### Lattice parameter a of Al (I4/mmm) as a function of share of Al replaced by Ir

We search for the share of Al replaced by Ir that brings the lattice parameter a of Al (I4/mmm) to 2.817 Å ± 0.004 Å, using HSE06 in the unnamed code. Calculations are available only at 0, 1.56, 3.12 and 6.25 %.

A first calculation at 0 % returns 2.845 Å. Since the first run, at the extreme setting, came out too high, the search can only move in one direction. 3.12 % comes next and gives 2.828 Å. The last two runs, joined by a straight line, point to about 5.1 %. At 6.25 %, the nearest setting available, the result is 2.808 Å. The search ends without a match. The results at 3.12 % and 6.25 %, which are neighbours among the available settings, bracket 2.817 Å, yet both fall outside the tolerance. 6.25 % comes closest, at 2.808 Å. Linear interpolation puts the target near 4.8 %.

All runs described above are listed below in the order they were made.

```
share replaced (%)  a (Å)
0                   2.845
3.12                2.828
6.25                2.808
```